## Screening crystals that contain strontium by maximum atomic spin moment

There are 11 crystals that contain strontium to choose from. We want one whose maximum atomic spin moment is 0.704 μB, to within 0.100 μB. The maximum atomic spin moment is calculated for each candidate in turn, with SIESTA 5.4.2 at the PBEsol level. Before these calculations, all structures had been relaxed with r2SCAN. Earlier calculations give the density of states near the Fermi level of each candidate. The table below lists them.

| candidate | structure | DOS within 0.2 eV of the Fermi level (states/eV per atom) |
|---|---|---|
| Sr3Mn2O5 | Immm | 0.183 |
| SrLuFe2O5 | P4/mmm | 0.416 |
| Sr3Ni2O5 | Immm | 0.600 |
| SrCu3O4 | P4/mmm | 0.423 |
| Sr2VO4 | I4/mmm | 0.315 |
| Sr2FeBiO6 | P4/mmm | 0.182 |
| SrYFe2O5 | P4/mmm | 0.419 |
| Sr2FeO3 | Immm | 0.517 |
| Sr2NbFeO6 | P4/mmm | 0.266 |
| SrNi3O4 | P4/mmm | 0.628 |
| SrSc2FeO6 | R-3 | 0.567 |

For crystals that contain strontium, earlier results link density of states near the Fermi level and maximum atomic spin moment. As the density of states near the Fermi level rises, the maximum atomic spin moment usually falls. The choice follows that link.

The first candidate is Sr2NbFeO6. Its maximum atomic spin moment comes out as 3.269 μB. The result is above the target. The next candidate should have a higher density of states near the Fermi level. We take SrSc2FeO6, whose density of states near the Fermi level is 0.567 states/eV per atom, and get 1.757 μB. This is too high. So we pick a crystal with a higher density of states near the Fermi level: SrNi3O4, at 0.628 states/eV per atom. It gives 0.758 μB. This crystal meets the target of 0.704 μB within the tolerance. We stop here, after three runs.